### Searching crystals of space group R3 for a given band gap

This section searches 10 crystals of space group R3 for a band gap of 1.6 eV, with a tolerance of 0.1 eV. We compute the band gap of one candidate after another with PBE in VASP. Before any calculation, we have the mean atomic mass of every candidate, as follows.

\begin{tabular}{lr}
\hline
candidate & mean atomic mass (u) \\
\hline
AlIn6Sb7 & 112 \\
Cr2InBiO6 & 52 \\
TiAg2WS6 & 64 \\
NaTa2Ag3Sb2O12 & 57 \\
Mg2Zn2GeSn3O12 & 40 \\
Na2TaNbS6 & 51 \\
Ti2Ni2As3F3 & 49 \\
Li2ZrMoO6 & 30 \\
NbVAg2O6 & 46 \\
Na2TiWO6 & 37 \\
\hline
\end{tabular}

The choice of the next candidate follows a trend seen in earlier results for crystals of space group R3: a higher mean atomic mass mostly comes with a smaller band gap. We take Mg2Zn2GeSn3O12 first and obtain a band gap of 1.9 eV. Since the result exceeds the target, the next candidate has a higher mean atomic mass. We take NbVAg2O6 (46 u) and find 1.6 eV. The result meets the target of 1.6 eV, so this crystal is the one sought.